The aim is a transverse speed of sound of 7.64 km/s, within 0.10 km/s, among 15 crystals of three elements. Each candidate gets its own PET-MAD-S 1.6 calculation in UPET 0.3.1.

From earlier runs, the volume per atom of each candidate is as follows.

| candidate | structure | volume per atom (Å³) |
|---|---|---|
| B2PN | P-4m2 | 8.793 |
| Nb2AsP | P1 | 16.758 |
| RuOsAs4 | P2/m | 17.109 |
| Ta3MoC4 | Pmmm | 10.903 |
| BaSrBi | I4/mmm | 41.379 |
| Cd4SeS3 | P3m1 | 26.171 |
| Zn5Te4Se | Cm | 27.279 |
| KTaS3 | cubic perovskite | 22.683 |
| In4Au3P7 | R3m | 23.517 |
| Sc2SnSe4 | I-4m2 | 25.268 |
| ReMoO6 | P4mm | 13.464 |
| Ga5SbAs6 | P31m | 24.726 |
| Si5Ge2Pb5 | Pmm2 | 28.786 |
| TeSO6 | R-3 | 9.474 |
| HfPdSn | half-Heusler | 21.009 |

Earlier results for crystals of three elements show that those with a larger volume per atom mostly have a lower transverse speed of sound. This guides the choice among the candidates.

The search starts with KTaS3, whose transverse speed of sound comes out at 3.16 km/s. Below target, so the next pick is B2PN, whose volume per atom, 8.793 Å³, is smaller. Result: 7.69 km/s. Found it. This crystal meets the tolerance after two runs.